This entry finds the strain along [100] under uniaxial stress at which the mean nearest-neighbour distance of Sr2H2BrCl (P4mm) reaches 2.6787 Å, within 0.0006 Å. Calculations with PBEsol in GPAW 26.7.0 supply each value. Only the settings -1.6, -0.8, 0, +0.8 and +1.6 % are available for this search.

A first run at 0 % returns 2.6761 Å. So far the result is too low, and stretching a crystal usually moves its atoms apart. The next run therefore uses +1.6 % and yields 2.6805 Å. A straight line through the two latest results meets the target near +0.95 %. The closest available setting is +0.8 %, which gives 2.6789 Å. This lies within the tolerance, so the search stops here.

The table that follows collects the runs described above in chronological order.

| strain (%) | mean nearest-neighbour distance (Å) |
|---|---|
| 0 | 2.6761 |
| 1.6 | 2.6805 |
| 0.8 | 2.6789 |